This section asks which biaxial strain in the (0001) plane gives Y2C (R-3m) a density of 4.799 g/cm³, within 0.010 g/cm³, and answers it with PBEsol calculations in VASP. Calculations can be done at -3, -2, -1 and 0 % and at no other setting.

The search begins at 0 %, with a result of 4.716 g/cm³.

It is known that stretching a crystal usually lowers its density. With the current value too low, the search continues at -1 %, which yields 4.792 g/cm³.

With this value the target of 4.799 g/cm³ is met, and no further run is needed.